The task was to determine the biaxial strain in the (100) plane that brings the density of Zn3Sn2PbP6 (P-4m2) to 4.99 g/cm³ within 0.01 g/cm³. I used PBE in VASP 6.6.1 for this. The calculations can only be carried out at -3.6, -2.4, -1.2 and 0 %, so the answer is limited to these settings.

I began at 0 %, which gave 4.83 g/cm³. It is known that stretching a crystal usually lowers its density. As the value was too low, the next run used -1.2 %, and the result was 4.92 g/cm³.

A linear estimate based on the last two runs gives about -2.1 %, so I took the nearest available setting, -2.4 %. It gave 4.99 g/cm³. As this is within the tolerance, no further runs were needed. The search took three runs in total.